This section follows a search for the pressure at which the maximum zone-centre phonon frequency without LO shift of AlB2N3 (P6_3/mmc) equals 1452.4 cm⁻¹ within 2.0 cm⁻¹, using PBE+D3(BJ) in VASP 6.6.1. We cannot choose the setting freely, because runs are possible only at 0, 1.5, 3 and 6 GPa.

The search begins at 0 GPa, where the value is 1418.0 cm⁻¹. Since the first run, made at the end of the range, gave a value that was too low, every setting that could raise it lies on the same side. We take 1.5 GPa next and find 1427.8 cm⁻¹. Drawing a straight line through the last two results, we expect the target near 5.3 GPa. We run the closest available setting, 6 GPa, and obtain 1452.5 cm⁻¹. The search ends here after three runs. At 6 GPa the value is 1452.5 cm⁻¹, which meets the target.